For Si5GeN8 (Pm), I searched for the strain along [010] under uniaxial stress that gives a volume per atom of 11.01 Å³ within 0.01 Å³, using PBE in VASP. There are no runs outside -1, 0, +1 and +2 %, so intermediate settings cannot be checked.

I began at 0 % and got 10.94 Å³.

Current result: too low. Stretching a crystal usually gives it more volume, so the correction points one way, and +1 % is the next run. It gives 11.01 Å³. This meets the target within the tolerance. Total: two runs.